At which pressure does the lattice parameter a of Lu6CdAu (Pm-3) reach 5.842 Å, within 0.009 Å? PBE calculations in VASP answer this. Only the settings 0, 2, 4 and 6 GPa can be computed.

The search starts at 0 GPa, which gives 5.914 Å. The value so far is too high. Since pressure usually shortens the lattice parameters, the next run uses 2 GPa, which gives 5.846 Å. This matches the target within the tolerance. The search ends here, after two runs.